# Selection of a candidate from crystals of four elements on the basis of Young's modulus

Which of 14 crystals of four elements has a Young's modulus of 87 GPa within 9 GPa? To answer this, candidates were calculated one after another using MACE-MPA-0+D3(BJ) as implemented in MACE 0.3.16. The following table lists, for each candidate, the volume per atom established in earlier calculations.

```
candidate           volume per atom (Å³)
ScAlIn2O6 (P-6m2)                 12.051
ZrTiPb2O6 (Cm)                    13.991
Hf2AlPt2Sb (I-42d)                20.297
AlGaIn2Se6 (P-6m2)                24.361
Zn2CdHgSe4 (Pm)                   25.855
GaInCu2O4 (P-3m1)                 12.640
NaLiTa2O6 (Fm-3m)                 12.368
CdBiBrO2 (P2_1/m)                 20.074
ScAl2InSe6 (Cm)                   23.678
Ga4Te2SeS (Pm)                    26.134
BaHfSb2O8 (P-3m1)                 17.938
InAgTeS (P1)                      28.647
ScAl2InN4 (Pmmm)                  10.338
NaLiY2S4 (P-1)                    20.629
```

Among crystals of four elements, a larger volume per atom has in earlier results mostly gone with a lower Young's modulus. The selection of candidates was guided accordingly.

The first candidate is InAgTeS, for which the Young's modulus comes out at 29 GPa.

Since the result is too low, a candidate with a smaller volume per atom was selected, namely AlGaIn2Se6 (24.361 Å³), which gives 43 GPa.

A linear estimate from the two most recent results places the target near a volume per atom of 10.891 Å³. The nearest remaining candidate is ScAl2InN4, with 10.338 Å³, which yields 357 GPa.

From the last two results, a linear estimate gives a volume per atom of approximately 22.396 Å³. Among the candidates not yet calculated, ScAl2InSe6 (23.678 Å³) is nearest, and its value is 56 GPa.

The last two results, connected by a straight line, point to a volume per atom of around 22.304 Å³. Of those remaining, NaLiY2S4 lies nearest at 20.629 Å³ and yields 86 GPa.

The search thus ends with this crystal, whose value agrees with the target of 87 GPa within the tolerance.